Using PBE in VASP 6.6.1, I searched for the biaxial strain in the (100) plane at which the calculated in-plane stress of RuAs4 (P2_1/c) equals -2.001 GPa to within 0.400 GPa. Calculations can be carried out only at the following settings: -2, -1, +1 and +2 %.

I began at -2 % and obtained -3.911 GPa.

It is known that more stretching needs more tensile stress. As my value so far was too low, I moved to +1 %, where the calculation gave 1.784 GPa.

The last two runs, joined by a straight line, point to about -1.0 %. At -1 %, the closest available setting, I obtained -1.902 GPa.

The result agrees with the target within the tolerance, and the search was complete after three runs.